Matching a wanted maximum zone-centre phonon frequency without LO shift among crystals of three elements

Goal: find which of 11 crystals of three elements has a maximum zone-centre phonon frequency without LO shift of 180.3 cm⁻¹, within 30.0 cm⁻¹. Candidates are calculated one at a time with MACE-MPA-0 in MACE. The mean atomic mass is available for all candidates:

```
candidate  structure  mean atomic mass (u)
HfGeO3          Amm2                 59.82
Al4CuRu       P4/mmm                 45.42
PdPt3Si4        Amm2                100.50
Co2NiRu         P3m1                 69.41
LaZnRu2     P6_3/mmc                101.61
Sc3AlO6           R3                 25.78
Zr2HfSe6        Immm                 92.75
CaZn10Cd      P6/mmm                 67.19
PtIrO4          Cmmm                 75.22
LaCN            C2/m                 54.98
MgBe3O4           Pm                 14.42
```

The choice is guided by earlier results for crystals of three elements: there, a higher mean atomic mass mostly means a lower maximum zone-centre phonon frequency without LO shift. Run 1, Sc3AlO6: 641.7 cm⁻¹. This is too high, so next is a crystal with a higher mean atomic mass: HfGeO3, with 59.82 u. It gives 580.9 cm⁻¹. The result is above the target, so the next candidate has a higher mean atomic mass. Zr2HfSe6, at 92.75 u, gives 192.4 cm⁻¹. This crystal is therefore the one looked for. Search complete after three runs.